The biaxial strain in the (0001) plane at which the band gap of HfSnO4 (P-3m1) reaches 3.51 eV, within 0.05 eV, is determined from G0W0@PBE calculations performed with VASP. All calculations were carried out on structures previously relaxed with PBE+D3(BJ). The accessible settings were limited to -2, -1, 0, +1 and +2 %, and no intermediate values were considered.

An initial run at 0 % yields 3.74 eV.

A value above the target is obtained, so a second point is required to establish the trend. At -1 %, 3.96 eV results.

The target is estimated at roughly +1.0 % by a straight line through the last two points. The calculation is performed at the nearest available setting, +1 %, giving 3.51 eV.

The tolerance is therefore satisfied, and the search was completed after three runs.